At which strain along [010] under uniaxial stress does the uniaxial stress of MgGe2SnSb4 (Cm) come to 1.48 GPa, within 0.20 GPa? This is answered with PBE in CP2K. Runs are available only at -3, -1.5, +1.5 and +3 %.

The search starts at -1.5 %. This gives -1.50 GPa.

The next run uses +1.5 % and gives 1.07 GPa. This choice follows from the last result, which was too low, and from the fact that more stretching needs more tensile stress.

The direction was right, but the step was too small. A run further on, at +3 %, gives 1.60 GPa.

That is within the tolerance, so no further run is needed.

Interpolating between the runs gives about +2.66 % for exactly 1.48 GPa.